The task is to find which of 16 boron-doped crystals has a change in volume per atom of 1.13 %, within 0.10 %. The change in volume per atom is calculated for one candidate at a time with LDA in VASP 6.6.1.

The distance to the site's neighbours of each candidate is known from earlier calculations and is listed below.

| candidate | crystal structure | defect | mean distance to neighbours (Å) |
|---|---|---|---|
| Ti2CN | R-3m | B-doped, cell of 28 atoms | 2.1469 |
| Ti2Nb2CN3 | I4/mmm | B-doped, cell of 32 atoms | 2.1676 |
| VC | rock salt | B-doped, cell of 32 atoms | 2.0974 |
| C | diamond | B-doped, cell of 32 atoms | 1.5816 |
| TaNbCN | R3m | B-doped, cell of 28 atoms | 2.1786 |
| HfWN | P31m | B-doped, cell of 27 atoms | 2.1799 |
| ZrTiN2 | R-3m | B-doped, cell of 32 atoms | 2.2130 |
| Si3Ge3N8 | C2 | B-doped, cell of 28 atoms | 1.6015 |
| Si4SnC5 | R3m | B-doped, cell of 40 atoms | 1.9470 |
| HfNbCN | R3m | B-doped, cell of 28 atoms | 2.2544 |
| Hf3TiSi2C6 | P31m | B-doped, cell of 36 atoms | 2.0329 |
| SnSiO4 | Pc | B-doped, cell of 24 atoms | 1.4702 |
| Si3SnO8 | C2/m | B-doped, cell of 36 atoms | 1.8418 |
| GeO2 | P4_2/mnm | B-doped, cell of 24 atoms | 1.9623 |
| Hf3CN2 | P-3m1 | B-doped, cell of 24 atoms | 2.2709 |
| Hf4C3N | Pm-3m | B-doped, cell of 32 atoms | 2.3074 |

Earlier results show that for boron-doped crystals the change in volume per atom is mostly larger when the distance to the site's neighbours is larger. The choice of candidates follows this trend.

1. The search begins with B-doped VC, which gives 0.55 %.
2. Since the value falls short of the target, the search moves to a larger distance to the site's neighbours and takes B-doped Ti2Nb2CN3 (2.1676 Å). Its result is 0.88 %.
3. A straight line through the last two results places the target at a distance to the site's neighbours of about 2.2208 Å. Of the remaining candidates, B-doped ZrTiN2 comes closest, at 2.2130 Å, and gives 1.13 %.

With this result the target of 1.13 % is met within the tolerance, and the search among the crystals ends here.